For Sr3SbN (Pm-3m), the biaxial strain in the (111) plane is sought at which the mean nearest-neighbour distance comes to 2.7920 Å, with a tolerance of 0.0010 Å. Each run is a PBEsol calculation in VASP. Calculations are available only at 0, +0.8, +1.6 and +2.4 %.

At 0 %, the starting point, the value is 2.7842 Å. So far the value is too low. It is known that stretching a crystal usually moves its atoms apart. The next run accordingly used +1.6 % and obtained 2.8015 Å. A straight line through the last two runs reaches the target at about +0.72 %. The nearest available setting is +0.8 %, which gives 2.7927 Å. The value falls within the tolerance, which ends the search after three runs.